Goal: among 12 crystals of space group Cm, find one whose maximum zone-centre phonon frequency without LO shift is 623.23 cm⁻¹ within 30.00 cm⁻¹. Calculations use PET-OMat-S in UPET 0.3.1, one crystal at a time. Earlier calculations give the bulk modulus of each candidate. They are listed below.

```
candidate   bulk modulus (GPa)
Ta5VC2N4                292.47
Ge2SnTe2Se               29.33
AlGa4As5                 60.80
TiSiC2                  175.60
Ta3NbN4O4               220.60
YAlIn2N4                125.62
SiSn11                   36.14
Zn3CdHgTe5               38.51
Zn2Cd3HgS6               56.11
BeCdSeS                  60.74
Si2Ge3Sn5                46.49
Zr2Hf3C4N               232.55
```

Earlier results for crystals of space group Cm show that a higher bulk modulus mostly goes with a higher maximum zone-centre phonon frequency without LO shift. This guides the choice.

We calculate Ta3NbN4O4 first and get 923.92 cm⁻¹. The value is above the target. We move to a lower bulk modulus and try YAlIn2N4 (125.62 GPa), which gives 620.88 cm⁻¹. The result meets the target of 623.23 cm⁻¹, so this is our crystal.